Which of the 13 crystals that contain boron reaches a band gap of 0.56 eV, within 0.10 eV? We answer this by calculating candidates one at a time with r2SCAN+rVV10 in VASP. Previous calculations supply the mean nearest-neighbour distance of each candidate. They are summarised in the following table.

```json
[
  {"candidate": "GaBP2 (P3m1)", "mean nearest-neighbour distance (Å)": 2.078},
  {"candidate": "InBAsN (Amm2)", "mean nearest-neighbour distance (Å)": 1.726},
  {"candidate": "BSb (P3m1)", "mean nearest-neighbour distance (Å)": 2.249},
  {"candidate": "InBN2 (Cmm2)", "mean nearest-neighbour distance (Å)": 1.593},
  {"candidate": "MnB2 (P6/mmm)", "mean nearest-neighbour distance (Å)": 1.923},
  {"candidate": "Al3GaB2N6 (Cm)", "mean nearest-neighbour distance (Å)": 1.641},
  {"candidate": "Y2AlBN4 (Cm)", "mean nearest-neighbour distance (Å)": 1.773},
  {"candidate": "GaBBiAs (R3m)", "mean nearest-neighbour distance (Å)": 2.284},
  {"candidate": "RuB2 (Pmmn)", "mean nearest-neighbour distance (Å)": 1.934},
  {"candidate": "BN (wurtzite)", "mean nearest-neighbour distance (Å)": 1.561},
  {"candidate": "B4AsN3 (Amm2)", "mean nearest-neighbour distance (Å)": 1.548},
  {"candidate": "B3AsN2 (R32)", "mean nearest-neighbour distance (Å)": 1.548},
  {"candidate": "Al3B3P2N4 (P3m1)", "mean nearest-neighbour distance (Å)": 1.732}
]
```

Among crystals that contain boron, a larger mean nearest-neighbour distance has mostly gone together with a smaller band gap in earlier results. That trend helps decide which candidate to try next.

The first candidate is GaBBiAs, and its band gap comes out as 0.00 eV. Since the value is too low, we picked BSb, which has a smaller mean nearest-neighbour distance of 2.249 Å. The result is 0.00 eV. The target lies higher, so we went to a crystal with a smaller mean nearest-neighbour distance: GaBP2, at 2.078 Å, which gives 0.55 eV. With this value inside the tolerance, the search is complete and this crystal is the answer.